Using VASP with r2SCAN, the minimum direct gap was computed candidate by candidate to find which of 12 crystals that contain gallium comes to 2.45 eV within 0.08 eV. Each candidate's mean atomic mass, known before the search, is shown below.

| candidate | structure | mean atomic mass (u) |
|---|---|---|
| YSc2Ga2N5 | Imm2 | 38.83 |
| Ga3InO6 | Cm | 42.00 |
| Sc6AlGaN8 | C2 | 29.91 |
| AlGa2In3P6 | Pm | 58.06 |
| YGaO3 | R3c | 41.33 |
| Ga2InAs3 | Cmc2_1 | 79.84 |
| Ga2AsP | Pmn2_1 | 61.34 |
| Al2Ga2SbAs3 | Amm2 | 67.49 |
| AlGaCu2O4 | Imm2 | 35.97 |
| GaB2As2P | P3m1 | 45.36 |
| Ga2InSbP2 | Imm2 | 73.00 |
| AlGa3In4N8 | P3m1 | 50.47 |

Earlier results for crystals that contain gallium show that those with a higher mean atomic mass mostly have a smaller minimum direct gap. This trend guided the choice of candidates.

For Al2Ga2SbAs3, the first candidate, the result is 0.48 eV. Since the value is below the target, the next choice is YGaO3, whose mean atomic mass is lower at 41.33 u. The result is 4.70 eV. Next, AlGa2In3P6 is chosen, since its mean atomic mass of 58.06 u lies nearest to 55.28 u, where a straight line through the last two results meets the target. It gives 1.58 eV. A linear estimate from the last two results places the target near a mean atomic mass of 53.39 u, so AlGa3In4N8, at 50.47 u the closest among those left, is calculated next. It yields 0.30 eV. Contrary to the rule of thumb, the value for AlGa3In4N8 lies further from the target, which indicates that the mean atomic mass alone does not decide the outcome. Since the value falls short, a candidate with a lower mean atomic mass comes next. That is Ga3InO6 (42.00 u), which gives 2.43 eV. Hence this crystal is the one being looked for, and no further candidates need to be examined.